### Search over pressure for a target change in volume per atom of Mg3PbS4 (R3m)

The question addressed is at which pressure the change in volume per atom of Mg3PbS4 (R3m) reaches -4.78 %, within 0.30 %. This is answered by PBE calculations in VASP. For this question, results can be obtained at 1, 2, 3 and 4 GPa only.

A first run was made at 1 GPa, giving -2.02 %. Since the first run, at an extreme setting, gave a value that was too high, the settings on one side only are left. The next run is made with 3 GPa, giving -5.52 %.

The target lies between the results at 1 GPa and 3 GPa, so 2 GPa was tried next. It gave -3.84 %. No available setting meets the tolerance. The results for the neighbouring settings 2 GPa and 3 GPa enclose the target of -4.78 %, and the closer of the two is obtained with 3 GPa, at -5.52 %. Linear interpolation between them places the target at about 2.6 GPa.

The runs reported so far are collected in the following table, in the order in which they were made.

| pressure (GPa) | change in volume (%) |
|---|---|
| 1 | -2.02 |
| 3 | -5.52 |
| 2 | -3.84 |